## Search over the thickness of a film with (100) faces for a specified work function in VO2 (Pnma)

This workflow searches for the thickness of a film with (100) faces that brings the work function of VO2 (Pnma) to 5.652 eV (tolerance 0.010 eV). Each run is a PBEsol calculation in the unnamed code. Only the settings 4.6, 9.3, 13.9 and 18.5 Å are available for runs in this workflow.

Starting at 13.9 Å gives a value of 5.677 eV.

Too high. A single run cannot indicate the direction of change, so we try 4.6 Å next, which gives 5.451 eV.

The target lies between the results at 4.6 Å and 13.9 Å, so the next run is at 9.3 Å, between the two. It gives 5.645 eV.

That is within the tolerance of the target value, and no further runs are needed.